### Finding a crystal with a given minimum direct gap among crystals that contain magnesium

The task is to find, among 12 crystals that contain magnesium, one whose minimum direct gap equals 2.7 eV within 0.2 eV. Calculations with B3LYP in VASP 6.6.1 are done one candidate at a time. A prior relaxation with r2SCAN provided the crystal structures.

We already know the mean atomic mass of all candidates. It is listed below.

\begin{tabular}{lrr}
\hline
candidate & structure & mean atomic mass (u) \\
\hline
MgS & P6\_3mc & 28 \\
Mg3Sc2Al3InO12 & Cm & 26 \\
Mg4CdO5 & I-4m2 & 29 \\
MgCdTe2 & Pmc2\_1 & 98 \\
MgSc4ZnSe8 & F-43m & 64 \\
Mg2Si & antifluorite & 26 \\
SrMgTe2 & R-3m & 92 \\
CaMgC2O6 & R-3 & 18 \\
Mg4Te3Se & P-4m2 & 70 \\
Mg2ZnCd2HgTe6 & C2 & 109 \\
Mg8TeSe3S4 & P3m1 & 43 \\
Mg2TeS & Cm & 52 \\
\hline
\end{tabular}

The choice is guided by a trend. For crystals that contain magnesium, those with a higher mean atomic mass mostly show a smaller minimum direct gap. First, Mg2ZnCd2HgTe6 is calculated. Its minimum direct gap is 2.0 eV. The value is too low. A lower mean atomic mass is called for, so MgCdTe2 comes next (98 u). The result is 2.7 eV. This crystal meets the requirement, and the search ends.